This memo sets out a search for the share of In replaced by Au giving In2O3 (R-3c) a gap between filled and empty levels of 2.315 eV within 0.008 eV, using PBE0 calculations in the unnamed code. Calculations can only be run at the following settings: 0, 3.57, 6.25 and 25 %.

The first run, at 25 %, gives 2.290 eV.

The initial run was made at a limit of the range, and its value is below the target. With only one side left to explore, the next run is 6.25 %. The result is 2.330 eV.

The search ends without a match. Settings 6.25 % and 25 % are adjacent and bracket the target of 2.315 eV, yet both fall outside tolerance. 6.25 % comes closest with 2.330 eV, and linear interpolation places the target at roughly 13.3 %.